We want the biaxial strain in the (100) plane that brings the mean nearest-neighbour distance of MgZnO2 (Cm) to 1.9609 Å, give or take 0.0020 Å. Calculations with PET-MAD-S 1.6, run in UPET 0.3.1, are used to find it. The set-up allows -1, 0, +1 and +2 % only, so any answer has to come from one of these.

A first calculation at 0 % comes out at 1.9653 Å.

Current result too high. Physically, stretching a crystal usually moves its atoms apart. That points towards -1 %, which returns 1.9576 Å. Search ends without a match. The target of 1.9609 Å falls between the results for -1 % and 0 %, adjacent settings, and both miss by more than the tolerance. Best available: -1 %, giving 1.9576 Å. Linear interpolation puts the target at roughly -0.6 %.